Task: among 14 crystals of space group P4mm that contain oxygen, find one with a minimum direct gap of 4.885 eV ± 0.090 eV. Each candidate is calculated separately with HSE06 in VASP 6.6.1. All crystal structures had been relaxed with PBEsol before these calculations. The candidates and their known mean atomic mass:

```
candidate   mean atomic mass (u)
ZrHfPb2O6                     78
SrCaTiSnO6                    39
MgTiO3                        24
SrZrO3                        45
TiGeO3                        34
CaZrTiPbO6                    48
NaNbO3                        33
Ba2TiPbO6                     63
BaSrTi2O6                     42
Ba2SrTi3O9                    43
Sr2TiPbO6                     53
CaTi3Pb2O9                    49
TiPbSeO2                      73
BaTi2PbO6                     54
```

Among crystals of space group P4mm that contain oxygen, a higher mean atomic mass has mostly gone with a smaller minimum direct gap in earlier results, and the search uses this.

Starting with Ba2SrTi3O9, the minimum direct gap comes out at 3.707 eV. The value falls short of the target, so the next candidate has a lower mean atomic mass. MgTiO3, at 24 u, gives 4.930 eV. It meets the target 4.885 eV, and the search ends with this crystal.